Here I looked for the pressure that gives ZrWSnSe6 (P3m1) a volume per atom of 21.19 Å³, allowing a deviation of 0.10 Å³. All runs used rev-vdW-DF2 in VASP. Keep in mind that we can only run the calculations at 0, 2, 4 and 6 GPa, so the answer has to be one of those settings.

A first run at 0 GPa gives 23.80 Å³. The current result is too high, and pressure lowers the volume per atom. Putting those two together, the next setting to try was 2 GPa. It gave 22.65 Å³.

A straight line through the last two runs reaches the target at about 4.5 GPa. The nearest setting available is 4 GPa, which gives 21.85 Å³. A linear estimate from the last two runs suggests 5.7 GPa. I ran the nearest available setting, 6 GPa, and got 21.22 Å³. This result is within the tolerance, which ends the search.